## Setting the maximum zone-centre vibration frequency of Au (fcc) through the share of Au replaced by Ag

Goal: the share of Au replaced by Ag at which Au (fcc) has a maximum zone-centre vibration frequency of 169.27 cm⁻¹, within 1.00 cm⁻¹. Calculations with PBEsol in VASP 6.6.1. Only 0, 25, 50, 75 and 100 % are available as settings.

Run 1, at 75 %, gives 172.77 cm⁻¹. The result is too high. To find the direction, a run at 100 % follows: 175.80 cm⁻¹. The last two points, joined by a straight line, give about 46 %. Closest available is 50 %, giving 169.42 cm⁻¹. 50 % meets the target: 169.42 cm⁻¹, against 169.27 cm⁻¹, after three runs.